Question: which of 10 crystals of space group R3 has a formation energy of -2.993 eV/atom, within 0.080 eV/atom? We calculate the formation energy with PBEsol in SIESTA, one candidate at a time. For each candidate we already have the mean atomic mass:

```
candidate   mean atomic mass (u)
Sc2AlFeO6                     27
ScGaIn6O12                    50
GaCo4Ge3                      65
Pt4Bi7Sb                     197
ZrMn2SnO6                     42
Cd2SiSnO6                     47
Al4NiAg3                      61
AlCo4Ge3                      60
InCo4Ge3                      71
Ni3PtSi4                      60
```

For crystals of space group R3, earlier results point one way: a higher mean atomic mass mostly comes with a higher formation energy. The choice of candidate follows this.

Pt4Bi7Sb first. Its formation energy is -0.185 eV/atom. Too high, so we go to a lower mean atomic mass: InCo4Ge3 (71 u), which gives -0.099 eV/atom. The result for InCo4Ge3 moved away from the target, against the rule of thumb. So the mean atomic mass is not all that counts. The search goes on. Since that is too high, we pick a crystal with a lower mean atomic mass, namely Sc2AlFeO6 at 27 u. It gives -3.027 eV/atom. This crystal meets the condition, and the search ends here.